Which of 11 crystals of space group Pmn2_1 has a mean nearest-neighbour distance of 2.615 Å, within 0.040 Å? I worked through them one at a time with PBE calculations in the unnamed plane-wave code.

For each candidate I already had the mean atomic mass, shown in this table.

\begin{tabular}{lr}
\hline
candidate & mean atomic mass (u) \\
\hline
AlBAs2 & 46.9 \\
OsAsP & 98.7 \\
TiV2WO10 & 35.3 \\
TiWO4 & 49.3 \\
GaAlN2 & 31.2 \\
YHO2 & 30.5 \\
ZrVCo2Si2 & 52.7 \\
InCoCuSb & 89.8 \\
SnPbCl4 & 78.0 \\
CoAgSnSb & 101.8 \\
WBiAs & 155.9 \\
\hline
\end{tabular}

I chose the next candidate using a trend from earlier results: for crystals of space group Pmn2_1, a higher mean atomic mass mostly means a larger mean nearest-neighbour distance.

I began with AlBAs2. Its mean nearest-neighbour distance comes out at 2.179 Å. To bring the value up, InCoCuSb is chosen for its higher mean atomic mass (89.8 u). Result: 2.550 Å. Linearly, the last two results point to a mean atomic mass of about 97.3 u. The nearest remaining crystal is OsAsP with 98.7 u. It comes out at 2.361 Å. That result for OsAsP goes against the trend, so the mean atomic mass alone doesn't decide it. I continued from this point. To bring the value up, CoAgSnSb is chosen for its higher mean atomic mass (101.8 u). Result: 2.654 Å. That matches 2.615 Å, so this is the crystal I was after, found in four runs.